I want the isotropic strain that brings the volume per atom of GaSb (zinc blende) to 29.92 Å³, within 0.20 Å³, and I find it through PBEsol calculations in the unnamed plane-wave code. The available settings are -3, -2.5, -2, -1.5, -1, -0.5, 0, +1.5, +2 and +3 %. I cannot run the calculation at any other value.

The run at +3 % comes first and gives 31.18 Å³. So far the result has been too high. A stretched lattice has more volume per atom, which is why I chose 0 % for the next run. The result was 28.53 Å³. The straight line through the last two results crosses the target at about +1.57 %. At the nearest setting, +1.5 %, I get 29.84 Å³. With that, the target is met and no further runs are needed.